The goal is a mean nearest-neighbour distance of 2.187 Å, within 0.002 Å, for Si3Ge3PbC (R3m). The setting to adjust is the pressure, and each run uses r2SCAN in VASP. Runs can only be set up at the following settings: 0, 1.5, 3 and 6 GPa.

At 0 GPa, the first run gives 2.200 Å. So far the result is too high, and it is known that pressure usually brings the atoms closer together. The search therefore continues with 1.5 GPa and obtains 2.187 Å. That is close enough to 2.187 Å to lie within the tolerance, so the search stops after two runs.